It was to be found which of 16 crystals of space group P1 reaches an effective hole mass of 1.520 mₑ, within 0.060 mₑ. For this, the candidates were calculated one at a time with PBEsol, using VASP 6.6.1.

The table below gives the band gap for each candidate, as obtained in earlier calculations.

\begin{tabular}{lr}
\hline
candidate & band gap (eV) \\
\hline
ZrSi2GeN4O2 & 3.321 \\
Zn6As2PBr3 & 0.347 \\
B3PC6N2 & 1.594 \\
Mg2Zn4CdSnO8 & 0.940 \\
Th2Pb2IBr11 & 2.932 \\
Mg4SiGe3N8 & 3.122 \\
CdPb3Te2SeS & 0.446 \\
Cd4Si2GeSnN8 & 1.060 \\
AlGa6InAs4P4 & 0.968 \\
Si2AsP3O14 & 3.753 \\
Y2Al3GaN6 & 2.230 \\
AlIn4SbAsP3 & 0.550 \\
ZnCd2HgS4 & 0.738 \\
PdPt3Te2Se2S4 & 0.862 \\
AlGa3TeSeS2 & 1.299 \\
Pd3PtTe2Se2S4 & 0.777 \\
\hline
\end{tabular}

Among crystals of space group P1, earlier results indicate that the effective hole mass is mostly larger where the band gap is larger. This served as a guide in the search.

The search was started with AlGa6InAs4P4, which gave 0.141 mₑ.

Too low a result was obtained, and the next candidate, ZrSi2GeN4O2, was picked for its larger band gap of 3.321 eV. Its result is 1.536 mₑ.

This lies within the tolerance, and the search was stopped after two runs, with this crystal as the result.